Using PBE in Quantum ESPRESSO, I searched for the pressure at which WMoO6 (P4mm) has a lattice parameter a of 5.2984 Å, within 0.0010 Å. I can only run the calculation at the following settings: 0, 1.5, 3 and 4.5 GPa.

At 4.5 GPa, the first run gives 5.2886 Å. So far the value is too low. Since pressure usually shortens the lattice parameters, I moved to 3 GPa, which gives 5.2979 Å. With this result the search is finished, after two runs in total.